**Dependence of the band gap of MgTe (rock salt) on the share of Te replaced by S and search for a target value**

The aim is to identify the share of Te replaced by S for which the band gap of MgTe (rock salt) equals 2.770 eV to within 0.100 eV. This is addressed by calculations with GPAW at the PBEsol level. The set of settings for which runs are possible is limited to 0, 25, 50, 75 and 100 %.

The first calculation, at 75 %, gives 1.772 eV. The result falls short of the target. The direction of change cannot be inferred from one run alone, so a second run is made at 25 %. It gives 0.457 eV. The previous step went in the wrong direction, so the next calculation is performed at 100 %, on the other side, and gives 2.741 eV. This result meets the target within the tolerance. The search was accordingly concluded, three runs having been made in all.